For LaYCo4Au4As4 (Pm), the strain along [100] under uniaxial stress is sought at which the density comes to 11.022 g/cm³, with a tolerance of 0.005 g/cm³. Each run uses PBEsol as implemented in the unnamed code. The available runs are restricted to the settings -1, 0, +1 and +2 %.

At 0 %, the first run yields 10.991 g/cm³.

It is known that stretching a crystal usually lowers its density. With the present value too low, the appropriate next setting is −1 %, and it gives 11.021 g/cm³. This meets the target within the tolerance, and the search is concluded.